The goal was to find, among 11 crystals of space group I4/mcm, a crystal with a volume per atom of 12.61 Å³, give or take 0.60 Å³. Candidates were calculated one by one with PBE in the unnamed plane-wave code. The known mean atomic mass of the candidates is shown in the following table.

| candidate | mean atomic mass (u) |
|---|---|
| AlN | 20 |
| Na4TiO3 | 23 |
| AlN2 | 18 |
| PtSe2 | 118 |
| MgS | 28 |
| BP2 | 24 |
| Sc5SbSe2 | 63 |
| SrO3 | 34 |
| C | 12 |
| SnSe | 99 |
| MgO2 | 19 |

Earlier results for crystals of space group I4/mcm showed that those with a higher mean atomic mass mostly had a larger volume per atom, and this guided the choice.

The first candidate was Sc5SbSe2, with a volume per atom of 20.85 Å³. Too high, and the search moved to a lower mean atomic mass, choosing SrO3 (34 u), which gave 21.93 Å³. The result for SrO3 moved away from the target, against the rule of thumb, so the mean atomic mass was not all that counted. The search went on. With the result too high, the next pick was C, whose mean atomic mass was lower at 12 u. It gave 6.40 Å³. Joining the last two results with a straight line suggested a mean atomic mass near 21 u. AlN, at 20 u, was the nearest remaining choice and gave 11.12 Å³. A straight line through the last two results put the target at a mean atomic mass of about 23 u. Of the remaining candidates, Na4TiO3 came nearest, with 23 u, and it gave 12.68 Å³. That was close enough to 12.61 Å³, so this crystal was the one the search had been looking for. It took five runs.